Using PBEsol+D3(BJ) in GPAW, we look for the biaxial strain in the (0001) plane that brings the band gap of SiO2 (P3_221) to 5.82 eV, allowing a tolerance of 0.01 eV. No settings other than -4.5, -3, -1.5 and 0 % were considered in the runs.

The search opens with a run at 0 %, which gives 5.75 eV.

With the extreme setting already giving too low a value, the search can only proceed in one direction. The next run therefore uses -1.5 %, and the value it gives is 5.83 eV.

With the result now inside the tolerance, the search ends. It required two runs in all.